The target is a mean nearest-neighbour distance of 1.9929 Å for Ti3V2CN4 (R3m), with a tolerance of 0.0030 Å. We vary the shear strain between [0001] and [1-100] and compute each setting with GFN1-xTB in tblite. Runs are possible only at 0, +1.8, +3.6 and +5.4 %, and the search therefore stays within this set.

We begin with a run at 0 %. It gives 2.0167 Å. With the first setting at the edge of the range and its value too high, the search has only one direction to go. It proceeds to +3.6 %, which gives 1.9873 Å. The target lies between the results at 0 % and +3.6 %, so we run next at +1.8 %, between them. It gives 2.0020 Å. Between the adjacent settings +1.8 % and +3.6 % the result passes the target of 1.9929 Å, but neither value is close enough. The best available is +3.6 %, which gives 1.9873 Å. A linear estimate puts the target at about +2.9 %.